Goal for WMoTe2Se2 (P-6m2): find the biaxial strain in the (0001) plane that gives a density of 8.52 g/cm³, to within 0.02 g/cm³. Runs are done in VASP at the LDA level. Calculations are limited to -1.2, 0, +1.2 and +2.4 %.

First run at 0 %: 8.83 g/cm³. Stretching a crystal usually lowers its density. With the value too high, that points to +1.2 % as the next setting. Result: 8.67 g/cm³. A straight line through the last two runs reaches the target at about +2.3 %. The nearest available setting is +2.4 %, which gives 8.52 g/cm³. That meets the target: +2.4 %, with 8.52 g/cm³, after three runs.